In this section I look for the share of S replaced by Se that brings the band gap of Bi2S3 (R-3m) to 0.345 eV, within 0.020 eV, with calculations done in VASP at the PBE+D3(BJ) level. Only the settings 0, 33.3, 66.7, 83.3 and 100 % were available for the runs.

Starting at 100 %, the calculation returns 0.161 eV. A value below the target was obtained in the first run, which used a setting at one end of the range. The search is therefore continued on the one remaining side, with 66.7 %. The result is 0.356 eV. This value is sufficiently close to the target, and so no further runs were needed. Interpolation between the runs places exactly 0.345 eV at roughly 68.6 %.